For 10 crystals that contain gallium, the question is which one has a density of 7.30 g/cm³ within 0.20 g/cm³. Runs use PBEsol with VASP 6.6.1, one crystal at a time.

Candidates listed with their known mean atomic mass:

```
candidate,mean atomic mass (u)
Ga4NiIr3 (Im-3m),114.3
GaBi (zinc blende),139.4
Mg14GaW (Amm2),37.1
AlGaIn4Sb6 (Pm),107.2
Ga5SbAs2P2 (R3m),68.2
Al4GaP5 (I-4),33.3
BaGa2CdPd (P4/nmm),99.1
Ga2Ni6P (P-62m),58.1
Ga8As7N (P3m1),68.5
Lu2AlGaS5O (Cm),62.3
```

Within crystals that contain gallium, earlier data link a higher mean atomic mass with a higher density in most cases. This guides the choice, and the rule is not applied beyond crystals that contain gallium. Starting with Mg14GaW, the calculated density is 2.99 g/cm³. The next candidate, Ga8As7N, has a higher mean atomic mass of 68.5 u and gives 5.43 g/cm³. A linear estimate through the last two points gives a mean atomic mass of about 92.6 u, so BaGa2CdPd, at 99.1 u, is next. It yields 7.31 g/cm³. This crystal is the one that was looked for. No further candidates are checked.